## A search of crystals that contain chlorine for a specified band gap

We sought, among 11 crystals that contain chlorine, a crystal with a band gap of 1.73 eV to within 0.20 eV. Candidates were calculated one after another with PW91 using GPAW. The structures entering these calculations had been optimized with PBE+D3(BJ). The mean atomic mass of each candidate is already known and is listed below.

```
candidate	mean atomic mass (u)
TaInCl8 (P2)	57.94
LaTaCl8 (P2)	60.35
MgCl2 (CdI2 type)	31.74
YTaCl8 (P2)	55.35
BiTeCl (P6_3mc)	124.01
InTeCl (P6_3mc)	92.62
ZrHfCl6 (P312)	60.30
YTeCl (P6_3mc)	83.99
ScTaCl8 (P2)	50.95
Mg2BrCl3 (Cm)	39.14
Mg2Br3Cl (Cm)	53.96
```

Earlier results establish a tendency within crystals that contain chlorine: those with a higher mean atomic mass mostly have a smaller band gap. The candidates were chosen with this in mind. The first candidate, MgCl2, gives a band gap of 5.58 eV. As the result exceeds the target, we turned to a crystal with a higher mean atomic mass, namely InTeCl (92.62 u), which yields 0.62 eV. Fitting a straight line to the last two points, the target corresponds to a mean atomic mass near 79.00 u. YTeCl, at 83.99 u, is the nearest candidate left and yields 1.41 eV. To raise the result, we selected a crystal with a lower mean atomic mass: LaTaCl8, at 60.35 u. Its calculation yields 2.07 eV. With the target set at 1.73 eV, the search did not yield a matching crystal. The rule applied throughout, together with the results obtained, constrains the mean atomic mass of the wanted crystal to lie between 60.35 u and 83.99 u. None of the candidates not yet examined falls in this window, and the best approximation remains YTeCl, with 1.41 eV.